The question was which of these 10 films with (001) faces has an electron affinity of 3.2 eV, give or take 0.1 eV. I ran the candidates one by one with r2SCAN in GPAW 26.7.0. Before these runs, the structures were relaxed with a different method, PBEsol.

These are the band gaps from earlier calculations, one per candidate.

| candidate | crystal structure | film | band gap (eV) |
|---|---|---|---|
| Cu2S(001) | – | 8 Å, Cu at the surface | 1.15 |
| PbTe(001) | rock salt | 9.6 Å | 0.97 |
| Ba5P4(001) | Pnma | 8.4 Å | 1.05 |
| BaI2(001) | Pnma | 15.9 Å | 4.21 |
| HfO2(001) | – | 8 Å, O at the surface | 4.67 |
| NaBH4(001) | P4_2/nmc | 14.5 Å | 6.59 |
| KH(001) | – | 11 Å, K at the surface | 3.61 |
| Zn2Cd3O5(001) | – | 12 Å, Zn at the surface | 0.34 |
| GaN(001) | – | 8 Å, Ga at the surface | 0.76 |
| Rb2CaH4(001) | I4/mmm | 21.9 Å | 3.64 |

The choice follows a trend seen for films with (001) faces: where the band gap is larger, the electron affinity is mostly smaller.

The first candidate was Ba5P4(001). Its electron affinity came out at 1.1 eV. That falls short. A crystal with a smaller band gap should help, so I ran Zn2Cd3O5(001), whose band gap is 0.34 eV. It gave 5.7 eV. Drawing a straight line through the last two points gives a band gap of roughly 0.73 eV. GaN(001), at 0.76 eV, is the nearest one left. It gave 4.1 eV. A straight line through the two latest results hits the target at a band gap of about 1.00 eV. The best match left is PbTe(001), at 0.97 eV, and it gave 3.6 eV. The search came up empty after four runs. For a target of 3.2 eV, the results and the search rule say the band gap should lie between 0.97 eV and 1.05 eV. No untried candidate does. PbTe(001) was the closest, at 3.6 eV.